### Matching a specified bulk modulus among crystals of space group R3

Among 14 crystals of space group R3, a crystal with a bulk modulus of 102 GPa (tolerance 6 GPa) is sought. Each candidate is calculated separately with PET-MAD-S 1.6+D3(BJ) in UPET. Table: mean nearest-neighbour distance of each candidate, taken from earlier calculations.

| candidate | mean nearest-neighbour distance (Å) |
|---|---|
| NaLiZrMoO6 | 1.9570 |
| Zn2GeSnS6 | 2.3916 |
| Hf3Si3N8 | 1.7957 |
| Al3Ga3WO12 | 1.8817 |
| ZrHfTiS6 | 2.4659 |
| Sc3Ga3WO12 | 1.9217 |
| Li2VBiO6 | 1.8796 |
| ZnGeBr6 | 2.5147 |
| Ru4SiGe3 | 2.4102 |
| TiPbCl6 | 2.4074 |
| SbAsI6 | 2.8863 |
| Ru4Ge3Pb | 2.4797 |
| Li2BiSbO6 | 1.9694 |
| Li2TiMoO6 | 1.8479 |

The choice is guided by earlier results for crystals of space group R3: in these, the bulk modulus is mostly lower where the mean nearest-neighbour distance is larger. Starting with Sc3Ga3WO12, the calculation yields a bulk modulus of 164 GPa. The value is too high. Zn2GeSnS6, with its larger mean nearest-neighbour distance of 2.3916 Å, is calculated next and yields 91 GPa. Since the value falls short of the target, the search moves to a smaller mean nearest-neighbour distance. Li2BiSbO6, at 1.9694 Å, gives 130 GPa. The search ends here without a candidate. According to the rule that guided it and the values computed so far, the wanted crystal would have a mean nearest-neighbour distance from 1.9694 Å to 2.3916 Å, and none of the candidates not yet computed lies in that interval. Of the crystals computed, Zn2GeSnS6 came closest, at 91 GPa.